### Target minimum direct gap among crystals that contain strontium

We want to find, among 8 crystals that contain strontium, one with a minimum direct gap of 2.028 eV, give or take 0.070 eV. Candidates are calculated one after another with WC in ABINIT. Structures were not relaxed in these runs but taken from a prior relaxation with r2SCAN.

For every candidate, the mean atomic mass is known in advance and is listed below.

| candidate | mean atomic mass (u) |
|---|---|
| Sr2ZrSnO6 (Fm-3m) | 48 |
| Sr2TiSnO6 (Fm-3m) | 44 |
| Sr3HfSnO7 (I4mm) | 56 |
| Sr2HfTiO6 (P4/mmm) | 50 |
| Sr2TiSnO6 (P4/mmm) | 44 |
| BaSrTi2O6 (P4/mmm) | 42 |
| Sr2HfSnO6 (Fm-3m) | 57 |
| BaSrZr2O6 (P4/mmm) | 50 |

The choice is guided by earlier results for crystals that contain strontium, in which candidates with a higher mean atomic mass mostly have a larger minimum direct gap. A first calculation, for BaSrZr2O6, yields a minimum direct gap of 3.459 eV. This is above the target, so we move to a crystal with a lower mean atomic mass, namely BaSrTi2O6 (42 u), which gives 2.042 eV. This crystal is the one sought, which ends the search after two runs.